**A scan over the share of Nb replaced by W to reach a wanted mean nearest-neighbour distance for Nb (bcc)**

This search asks which share of Nb replaced by W gives Nb (bcc) a mean nearest-neighbour distance of 2.73 Å, within 0.01 Å. The calculations are done with PBEsol in VASP. Runs can be done at 0, 25, 50, 75 and 100 %, but not at any setting in between or beyond.

We start at 50 % and get 2.78 Å. Since the result is too high and the direction is not yet known, we make a second run at 0 %. The result is 2.83 Å.

Drawing a straight line through the last two points puts the target near 100 %, so we run at 100 %, the closest setting available, and get 2.73 Å. That falls close enough to 2.73 Å, and the search is done.